# Searching crystals that contain arsenic for a wanted density of states near the Fermi level

Using SIESTA 5.4.2 with LDA, candidates from 12 crystals that contain arsenic are calculated one by one until the density of states near the Fermi level matches 0.743 states/eV per atom within 0.020 states/eV per atom. Before starting, look at the mean nearest-neighbour distance of the candidates, which earlier calculations provide:

| candidate | mean nearest-neighbour distance (Å) |
|---|---|
| Al2AsN (P-4m2) | 2.0702 |
| Al3AsN2 (P3m1) | 1.9733 |
| GaB2AsN2 (P3m1) | 1.7656 |
| NiAs2 (Pnnm) | 2.3218 |
| TiVAs (P4/nmm) | 2.5208 |
| ScTaCd2As2 (F222) | 2.7604 |
| In4AsN3 (Cm) | 2.2228 |
| In3AsN2 (I-4m2) | 2.2580 |
| AlB3As4 (Pmm2) | 2.0085 |
| InIrAs (half-Heusler) | 2.6632 |
| Cd3AsP (Cmme) | 2.6413 |
| TaAsBr (P-6m2) | 2.6458 |

The choice is guided by earlier results for crystals that contain arsenic, where a higher density of states near the Fermi level is mostly found together with a larger mean nearest-neighbour distance. As a first candidate, InIrAs gives 0.489 states/eV per atom. The result is too low, so the search moves to a larger mean nearest-neighbour distance. For ScTaCd2As2, with 2.7604 Å, the value is 0.748 states/eV per atom. That is within the tolerance, so this crystal is the answer, found after two runs.